## Finding the pressure that gives PrO2 (fluorite) a desired mean nearest-neighbour distance

To find out which pressure gives PrO2 (fluorite) a mean nearest-neighbour distance of 2.319 Å, within 0.003 Å, we carry out a series of PBEsol+U calculations in the unnamed plane-wave code. Calculations are available only at the following settings: 0, 4, 8 and 12 GPa.

We begin at 0 GPa and obtain 2.355 Å.

The value so far is too high. Since pressure usually brings the atoms closer together, the next setting to try is 8 GPa, which gives 2.319 Å. At 8 GPa we obtain 2.319 Å, which meets the target. The search needed two runs.